# The bulk modulus of crystals that contain hydrogen: a search for a wanted value

We now ask which of 8 crystals that contain hydrogen has a bulk modulus of 35.12 GPa, within 0.90 GPa. The bulk modulus is calculated with PBE+D3 in CP2K, one candidate at a time. The following table gives the volume per atom for each candidate, as obtained in earlier calculations.

```
candidate       volume per atom (Å³)
AlH3 (Fd-3m)                  11.357
GaH3 (Fd-3m)                  12.465
H4NF (P6_3mc)                 10.017
K4HI3 (P4/mmm)                40.688
AlGaH6 (Imma)                 11.949
LiAgH2 (R-3m)                 10.274
K4HF3 (P4/mmm)                19.853
CsRbH2 (R-3m)                 29.890
```

To choose among the candidates, we use a trend seen in earlier results for crystals that contain hydrogen: those with a larger volume per atom mostly show a lower bulk modulus.

We start the search with GaH3 and obtain 32.86 GPa.

The result is below the target. We therefore choose a candidate with a smaller volume per atom, namely H4NF at 10.017 Å³, and obtain 34.59 GPa.

With this, the target of 35.12 GPa is met, and the search among the crystals ends.